Comparing films that contain cadmium against a target ionisation energy

Which of 10 films that contain cadmium has an ionisation energy of 5.3 eV, within 0.1 eV? The ionisation energy is calculated for one candidate at a time, with PBE+D3(BJ) in CP2K 2026.2. All geometries had been relaxed with PBE prior to the calculations reported here.

The table lists the band gap of each candidate, taken from earlier calculations.

| candidate | crystal structure | film | band gap (eV) |
|---|---|---|---|
| Zn2CdSe3(11-20) | P3m1 | 8.3 Å | 1.629 |
| In4CdAs4S(11-20) | R3m | 6.5 Å | 0.737 |
| CdHg4TeSe4(010) | Imm2 | 4.5 Å | 1.081 |
| ZnCdSe2(11-20) | P3m1 | 4.2 Å | 2.421 |
| MgCdS2(11-20) | P3m1 | 6.2 Å | 2.558 |
| ZnCdTeSe(11-20) | P3m1 | 4.3 Å | 2.478 |
| ZnCdO2(11-20) | R3m | 3.4 Å | 1.560 |
| Ga4CdAs4Se(11-20) | R3m | 8.2 Å | 1.146 |
| ZnCd2S3(11-20) | P3m1 | 4.1 Å | 2.312 |
| BaCdSbF(100) | P4/nmm | 4.6 Å | 0.690 |

Earlier results indicate that, for films that contain cadmium, the ionisation energy is mostly higher where the band gap is larger. The choice of candidates follows this pattern. For Zn2CdSe3(11-20), the first candidate, the calculated ionisation energy is 5.8 eV. Too high. A smaller band gap should help, so CdHg4TeSe4(010) (1.081 eV) comes next and yields 5.3 eV. That matches the target of 5.3 eV, so this is the crystal that was sought.